Which of 15 films with (010) faces has an ionisation energy of 6.106 eV, within 0.100 eV? We calculate the ionisation energy for one candidate at a time with PBE in Quantum ESPRESSO. For each candidate, the band gap is available from previous calculations and is listed below.

| candidate | crystal structure | film | band gap (eV) |
|---|---|---|---|
| ZnCd3Te2Se2(010) | Cm | 6.6 Å | 1.5 |
| CuSbS2(010) | Pnma | 7.7 Å | 0.7 |
| Mg3ZnO4(010) | C2/m | 6.0 Å | 1.5 |
| HfPbS3(010) | Pnma | 5.7 Å | 1.7 |
| Ca4AsPI2(010) | C2/m | 4.4 Å | 1.6 |
| Cs2BrCl(010) | C2/m | 5.1 Å | 4.1 |
| ZnSiN2(010) | Pna2_1 | 15.8 Å | 2.5 |
| Al2GaSbAs2(010) | – | 12 Å, Sb at the surface | 0.6 |
| Li2AgBr3(010) | C2/m | 6.0 Å | 2.8 |
| Ba3Cd2As4(010) | C2/m | 4.7 Å | 0.4 |
| Ga3AlN4(010) | Cm | 6.4 Å | 2.0 |
| La2ScInO6(010) | P2_1/c | 5.7 Å | 2.7 |
| LiSbSe2(010) | P2_1/m | 11.5 Å | 0.4 |
| Sc2BiN3(010) | Immm | 7.2 Å | 0.5 |
| KSb(010) | P2_1/c | 7.1 Å | 0.2 |

Within films with (010) faces, earlier results show the band gaps and ionisation energies mostly rising together, with a larger band gap usually meaning a higher ionisation energy. This is what guides our choice.

We start with KSb(010), which gives 3.141 eV. Too low, so we move to a larger band gap and try Li2AgBr3(010) (2.8 eV). Its result is 6.062 eV. Li2AgBr3(010) meets the target with 6.062 eV, after two runs.